### Tuning the lattice parameter b of W3TeSe5 (single layer) by share of Se replaced by S

The search concerns W3TeSe5 (single layer) and asks which share of Se replaced by S brings its lattice parameter b to 16.8774 Å, within 0.0300 Å. The answer is obtained from PBEsol calculations in GPAW. Calculations are available only at 0, 40, 60, 80 and 100 %.

The search begins at 80 %, where the result is 16.6302 Å.

Since the result falls short of the target and the direction of the dependence is not yet known, a further run follows at 100 %. The result there is 16.5392 Å.

A linear estimate from the last two runs places the target at about 26 %. The run is made at 40 %, the nearest available setting, and gives 16.8786 Å.

The result meets the target of 16.8774 Å within the tolerance, so the search stops after three runs.